Tuning the volume per atom of Sr2CrN3 (P-1) by pressure

The task is to find the pressure at which Sr2CrN3 (P-1) has a volume per atom of 14.85 Å³, within 0.07 Å³. The runs use PBEsol in SIESTA. Runs can be made only at 0, 3, 6 and 12 GPa. Settings in between cannot be run.

At 12 GPa, the first run gives 13.86 Å³. Because pressure lowers the volume per atom and the current value is too low, the next setting to try is 6 GPa. This yields 14.49 Å³. From the last two runs, a straight line puts the target at about 2.6 GPa. At 3 GPa the value is 14.88 Å³. The tolerance is met. The search stops here.

For reference, all runs are shown below in order of execution.

| pressure (GPa) | volume per atom (Å³) |
|---|---|
| 12 | 13.86 |
| 6 | 14.49 |
| 3 | 14.88 |